The aim here is to find the strain along [11-20] under uniaxial stress at which the band gap of PtSeS (P3m1) reaches 0.21 eV, within 0.01 eV. This is done with calculations using r2SCAN+D3(BJ) in GPAW. Calculations can only be carried out at the following settings: -1, -0.5, 0 and +0.5 %.

At 0 %, the first calculation gives 0.18 eV. So far the value is too low, and one run cannot tell which way to go. The second run, at -0.5 %, gives 0.21 eV. Since this lies within the tolerance, no further runs are needed.